## Matching a target maximum gap near the Fermi level within a set of cadmium-doped crystals

Among 13 cadmium-doped crystals, one with a maximum gap near the Fermi level of 3.4 eV ± 0.1 eV is sought. Each candidate is calculated in turn, using r2SCAN in the unnamed code. Distance to the site's neighbours from earlier calculations, by candidate:

```json
[
  {"candidate": "SiO2", "crystal structure": "rutile", "defect": "Cd-doped, cell of 48 atoms", "mean distance to neighbours (Å)": 2.0376},
  {"candidate": "AlIn6As7", "crystal structure": "Cm", "defect": "Cd-doped, cell of 28 atoms", "mean distance to neighbours (Å)": 2.6323},
  {"candidate": "Zn3P2", "crystal structure": "P4_2/nmc", "defect": "Cd-doped, cell of 40 atoms", "mean distance to neighbours (Å)": 2.5965},
  {"candidate": "AlCuSe2", "crystal structure": "I-42d", "defect": "Cd-doped, cell of 40 atoms", "mean distance to neighbours (Å)": 2.6598},
  {"candidate": "NbInO4", "crystal structure": "P2/c", "defect": "Cd-doped, cell of 24 atoms", "mean distance to neighbours (Å)": 2.2516},
  {"candidate": "CaSc2O4", "crystal structure": "Cmcm", "defect": "Cd-doped, cell of 42 atoms", "mean distance to neighbours (Å)": 2.3949},
  {"candidate": "ZnCu2SiS4", "crystal structure": "Pmn2_1", "defect": "Cd-doped, cell of 32 atoms", "mean distance to neighbours (Å)": 2.5213},
  {"candidate": "MgZn3Te4", "crystal structure": "Pmm2", "defect": "Cd-doped, cell of 32 atoms", "mean distance to neighbours (Å)": 2.8094},
  {"candidate": "GaIn3AsP3", "crystal structure": "Cm", "defect": "Cd-doped, cell of 32 atoms", "mean distance to neighbours (Å)": 2.5528},
  {"candidate": "Sc2AlInO6", "crystal structure": "R3", "defect": "Cd-doped, cell of 40 atoms", "mean distance to neighbours (Å)": 2.2200},
  {"candidate": "CuBC4N4", "crystal structure": "P-43m", "defect": "Cd-doped, cell of 40 atoms", "mean distance to neighbours (Å)": 2.1643},
  {"candidate": "ZnMoO4", "crystal structure": "–", "defect": "Cd-doped, sheet, cell of 36 atoms", "mean distance to neighbours (Å)": 2.1590},
  {"candidate": "AuPS4", "crystal structure": "I-4", "defect": "Cd-doped, cell of 24 atoms", "mean distance to neighbours (Å)": 2.5579}
]
```

The choice relies on earlier results for cadmium-doped crystals: where the distance to the site's neighbours is larger, the maximum gap near the Fermi level is mostly smaller.

Candidate 1, Cd-doped MgZn3Te4: maximum gap near the Fermi level 1.9 eV. Below target. Cd-doped Zn3P2, whose distance to the site's neighbours is smaller at 2.5965 Å, gives 0.7 eV. Against the rule of thumb, Cd-doped Zn3P2 lies further from the target. So distance to the site's neighbours does not decide alone. The search goes on. To raise the result, the search moves to a smaller distance to the site's neighbours, selecting Cd-doped Sc2AlInO6 (2.2200 Å). The value obtained is 3.8 eV. The last two results, joined by a straight line, place the target near a distance to the site's neighbours of 2.2686 Å. Cd-doped NbInO4, with 2.2516 Å, is closest of those left. Result: 3.7 eV. Above target. Cd-doped CaSc2O4, whose distance to the site's neighbours is larger at 2.3949 Å, gives 3.4 eV. This is the crystal that was sought. The search ends.